# Minimum direct gap across crystals of three elements: search for a target value

Which of 11 crystals of three elements has a minimum direct gap of 1.7 eV, within 0.1 eV? We calculate the minimum direct gap for one candidate at a time with rVV10 in Quantum ESPRESSO 7.5. All calculations use structures relaxed beforehand with rev-vdW-DF2. Below, each candidate appears with its known mean atomic mass.

```
candidate  structure  mean atomic mass (u)
Mo4Te7Se        P3m1                113.00
ZnPbO2          P4mm                 76.14
PbBi2Se4        R-3m                134.43
MoTeSe         P-3m1                100.84
SnPbBr4         P2/m                107.59
Mo4Te7S           Pm                109.09
W4Te7Se         P3m1                142.29
W2SeS3          P2/m                 90.47
W4Te7S            Pm                138.38
SnPbBr4         R-3m                107.59
WTeSe          P-6m2                130.14
```

Earlier results for crystals of three elements show that those with a higher mean atomic mass mostly have a smaller minimum direct gap. This guides the choice of the next candidate.

For the first candidate, PbBi2Se4, the calculation yields a minimum direct gap of 0.3 eV. This is too low, so the next candidate has a lower mean atomic mass: W2SeS3, at 90.47 u. It gives 1.4 eV. Joining the last two results by a straight line gives a mean atomic mass of roughly 78.48 u. We take ZnPbO2 (76.14 u), the nearest candidate left, and obtain 1.7 eV. This crystal is the one the search looks for, so the search ends here.